### Selecting from crystals with the wurtzite structure by effective electron mass

We look among 11 crystals with the wurtzite structure for one whose effective electron mass equals 0.35 mₑ to within 0.01 mₑ. Each candidate in turn receives a GLLB-SC calculation in GPAW. Before these calculations, we relax the crystal structures with PBEsol. Earlier calculations give the band gap of each candidate, as the following table lists.

| candidate | band gap (eV) |
|---|---|
| AlN | 6.4 |
| BeS | 5.6 |
| ZnS | 3.9 |
| ZnSe | 2.4 |
| BeO | 11.3 |
| MgO | 6.9 |
| MgS | 6.3 |
| GaN | 3.2 |
| ZnO | 2.3 |
| MgTe | 4.6 |
| MgSe | 5.0 |

For crystals with the wurtzite structure, previous results indicate that band gap and effective electron mass mostly rise together, so that a larger band gap points to a larger effective electron mass. This serves as a guide in the search.

The first candidate is ZnSe, and its effective electron mass comes out as 0.13 mₑ. The value lies below the target. We therefore choose AlN, with a larger band gap of 6.4 eV, and obtain 0.32 mₑ. A straight line through the last two results puts the target at a band gap of about 7.0 eV. Among the remaining candidates, MgO comes nearest (6.9 eV), and it gives 0.43 mₑ. This search does not reach its target of 0.35 mₑ. After three runs, the results and the guiding rule confine the band gap of the wanted crystal to values between 6.4 eV and 6.9 eV, a range that no untried candidate occupies. The value nearest to it is 0.32 mₑ, obtained for AlN.